Among 11 crystals of space group P4mm, a crystal with a maximum zone-centre phonon frequency without LO shift of 298.09 cm⁻¹, within 30.00 cm⁻¹, was sought. Candidates were calculated one after another with PET-OMAD-S in UPET.

The table below gives the mean atomic mass of every candidate, which was known beforehand.

| candidate | mean atomic mass (u) |
|---|---|
| Ag2PbAsP | 106 |
| KTi2PC | 36 |
| BaTiAg2Sb4 | 111 |
| Hf3SiCN3 | 77 |
| NaTi2PC | 32 |
| Sc2GaIn3N6 | 49 |
| MoTeO6 | 40 |
| RbTi2PC | 45 |
| CsTi2PC | 54 |
| ZrTaV2Ge2 | 87 |
| WTeO6 | 51 |

Earlier results for crystals of space group P4mm showed that those with a higher mean atomic mass mostly had a lower maximum zone-centre phonon frequency without LO shift, and this guided the choice of candidates.

The first candidate was Sc2GaIn3N6, whose maximum zone-centre phonon frequency without LO shift came out as 691.67 cm⁻¹. This was too high, so a crystal with a higher mean atomic mass was tried next: Ag2PbAsP, with a mean atomic mass of 106 u. It gave 189.84 cm⁻¹. A linear estimate from the last two results put the target near a mean atomic mass of 94 u. The closest remaining candidate was ZrTaV2Ge2 (87 u), which gave 305.43 cm⁻¹. This was the crystal that had been sought, and the search ended there.